Finding the pressure that gives Al2GaAs2P (P3m1) a target lattice parameter a

At which pressure does the lattice parameter a of Al2GaAs2P (P3m1) come to 3.94 Å, within 0.01 Å? Calculations with PBEsol in VASP 6.6.1 answer the question. For this question, the data set offers runs at 0, 1.5, 3, 4.5 and 6 GPa and nowhere else.

A first run at 0 GPa returns 3.96 Å. So far the result is too high. Because pressure usually shortens the lattice parameters, the next run uses 3 GPa and obtains 3.91 Å.

A linear estimate from the last two runs puts the target near 1.2 GPa. We run at 1.5 GPa, the closest setting available, and obtain 3.94 Å. This value falls within the tolerance of the target, so the search ends here after three runs.